Search over pressure for a target change in volume per atom in Zr2HfGeO8 (Amm2)

The question addressed here is what pressure gives Zr2HfGeO8 (Amm2) a change in volume per atom of -3.436 %, within 0.100 %. It is answered by a sequence of PET-OMat-S+D3(BJ) calculations in UPET 0.3.1. Calculations are available only at the following settings: 1.5, 3, 4.5 and 6 GPa.

Starting at 1.5 GPa, the value obtained is -0.941 %. At the extreme setting used first, the value was too high. This leaves only the settings on one side to be tried. The run at 3 GPa gives -1.815 %. A linear estimate based on the last two results places the target near 5.8 GPa. The closest setting that can be used is 6 GPa, and it yields -3.411 %. This is close enough to the target of -3.436 % to satisfy the tolerance. The search therefore ends, having required three runs.